The lattice parameter c of LaAlO3 (R-3c) should come to 13.212 Å, within 0.030 Å. Runs with r2SCAN in the unnamed code search for the share of Al replaced by P that gives it. We can run at 0, 7.14, 12.5 and 25 % only.

The first run, at 25 %, gives 13.793 Å.

Because the first run already sits at the end of the available range and its result is too high, the search continues on the one remaining side with 7.14 %, which yields 13.117 Å.

The target lies between the results at 7.14 % and 25 %, so the next run is at 12.5 %, between them: 13.201 Å.

That is close enough to the target of 13.212 Å, and the search stops after three runs.

By interpolation between runs, the value 13.212 Å falls at about 12.73 %.

In order of execution, the runs described above were:

```
share replaced (%)   c (Å)
25                  13.793
7.14                13.117
12.5                13.201
```